Finding a crystal with a chosen mean nearest-neighbour distance among crystals of space group P4/nmm

Our task is to find, among 11 crystals of space group P4/nmm, a crystal with a mean nearest-neighbour distance of 2.77 Å, within 0.02 Å. Each candidate gets its own LDA calculation in CP2K. The table gives the mean atomic mass of each candidate, which we know from the start:

```
candidate,mean atomic mass (u)
Sb2Se2O,83.5
RbMnBi,116.5
TiAg,77.9
NaGaSi,40.3
ZrSiS,50.5
As2Se2O,64.8
CuBiSeO,91.9
NiS,45.4
P2Se2O,47.2
LaIO,93.9
YIO,77.3
```

Earlier results for crystals of space group P4/nmm show that those with a higher mean atomic mass mostly have a larger mean nearest-neighbour distance. We use that to pick which candidate to try.

1. We begin with NiS and get 2.17 Å.
2. The result is below the target, so we go for a higher mean atomic mass. With LaIO, at 93.9 u, we get 2.72 Å.
3. Since we're below the target, we try RbMnBi, with its higher mean atomic mass of 116.5 u. It gives 3.08 Å.

The target is 2.77 Å, and the results plus the guiding rule place the wanted mean atomic mass somewhere between 93.9 u and 116.5 u. When we check the candidates we have not run yet, none of them has a mean atomic mass in that band. The search therefore ends here, with LaIO closest at 2.72 Å.